The task is to find the biaxial strain in the (0001) plane at which the volume per atom of Hf3MoC4 (R-3m) reaches 12.191 Å³, within 0.020 Å³. This is answered by calculations with PET-MAD-S 1.6 in UPET 0.3.1. A run may be performed at each of the settings 0, +0.75, +1.5 and +2.25 %, but at no other setting.

Starting at 0 %, the calculation gives 11.815 Å³. It is known that stretching a crystal usually gives it more volume. As the value so far is too low, the next setting lies on the side this indicates, and the run at +1.5 % gives 12.055 Å³. A linear estimate from the last two results places the target at about +2.35 %. The closest setting available, +2.25 %, gives 12.179 Å³. With 12.179 Å³ at +2.25 %, the target of 12.191 Å³ is met. In total, three runs were needed.